Finding the right pressure for a chosen mean nearest-neighbour distance in Ge2TeS (P4/mmm)

We set out to find which pressure gives Ge2TeS (P4/mmm) a mean nearest-neighbour distance of 2.83 Å, within 0.01 Å, by calculating with SevenNet-l3i5 in SevenNet. Any answer has to come from a short list, since runs are available at 0, 1.5, 3 and 6 GPa and nowhere in between.

A first calculation at 6 GPa comes out at 2.79 Å. At this point the value is too low. It is well established that pressure usually brings the atoms closer together, so 1.5 GPa is the sensible next step. It gives 2.85 Å. If the last two results are joined by a straight line, the target lies at about 3.0 GPa. The nearest setting available, 3 GPa, gives 2.83 Å. Close enough to the target of 2.83 Å, that result ends the search.